The question was at which thickness of a film with (010) faces the mean nearest-neighbour distance of Ta2NbCN2 (Amm2) would come to 2.0726 Å, with a tolerance of 0.0020 Å. Calculations with MACE-MPA-0 in MACE were used to answer it. Calculations were possible only at 4.6, 9.2, 13.8 and 18.5 Å, so the search was restricted to these settings.

A first run was made at 13.8 Å. It gave 2.0846 Å. Because the value was too high and one run could not tell the direction, the next run was placed at 4.6 Å. It gave 2.0455 Å. With the target lying between the runs at 4.6 Å and 13.8 Å, the next setting was 9.2 Å. The result was 2.0726 Å. This was within the tolerance, and the search ended there.